**Computational search for a given volume per atom in crystals of space group R-3m**

The search concerns which of 12 crystals of space group R-3m has a volume per atom of 13.2 Å³ to within 0.4 Å³. Candidates are evaluated one by one using PBE in VASP 6.6.1. The mean atomic mass of each candidate, known beforehand, is listed below.

| candidate | mean atomic mass (u) |
|---|---|
| Cs4V2Ga7 | 86.28 |
| LaAuO2 | 91.97 |
| HfTiB2 | 61.99 |
| GaAl3N4 | 25.84 |
| Mg2Zn3O5 | 32.47 |
| Cu5Ge2 | 66.14 |
| InP3 | 51.94 |
| Y4GaN5 | 49.54 |
| K2CdSe2O6 | 40.41 |
| LaCr12C6 | 43.94 |
| TiAl4 | 31.16 |
| LiLuO2 | 53.48 |

For crystals of space group R-3m, it is known from earlier results that the volume per atom is mostly larger where the mean atomic mass is higher. This relation is applied when candidates are chosen.

1. LaAuO2 is calculated first and gives 19.7 Å³.
2. The result lies above the target, and the next candidate is therefore Cu5Ge2, whose mean atomic mass is lower at 66.14 u. A value of 14.1 Å³ is obtained.
3. Taking a straight line through the preceding two results, a mean atomic mass near 61.99 u is predicted. Among the remaining crystals, HfTiB2 (61.99 u) is nearest and yields 12.9 Å³.

With this value, the target of 13.2 Å³ is reached, and this crystal was taken as the answer after three runs.